One candidate at a time, the product of resistivity and mean free path of 10 crystals of two elements is calculated with vdW-DF-cx in SIESTA 5.4.2 until one comes to 18.5 ×10⁻¹⁶ Ω m² within 0.7 ×10⁻¹⁶ Ω m². Below is the volume per atom of each candidate, taken from earlier calculations.

```
candidate  structure  volume per atom (Å³)
TaS2             R3m                  18.7
TiC        rock salt                  10.0
CuPd       CsCl type                  13.1
LaI2          I4/mmm                  34.4
BiI2          I4/mmm                  33.1
VH2         fluorite                   6.1
PtTe2      CdI2 type                  25.2
NbIr          P4/mmm                  15.7
TiAl          P4/mmm                  16.1
NbS2             R3m                  18.8
```

Earlier results suggest that, within crystals of two elements, the product of resistivity and mean free path is mostly larger where the volume per atom is larger. This informs the next choice.

First comes CuPd. Its product of resistivity and mean free path is 9.2 ×10⁻¹⁶ Ω m².

Too low, so the search moves to a larger volume per atom and takes PtTe2, with 25.2 Å³. The result is 16.2 ×10⁻¹⁶ Ω m².

That is too low. The next candidate has a larger volume per atom: BiI2 (33.1 Å³), which gives 18.0 ×10⁻¹⁶ Ω m².

That matches the target of 18.5 ×10⁻¹⁶ Ω m² within the tolerance, so this is the crystal looked for, found after three runs.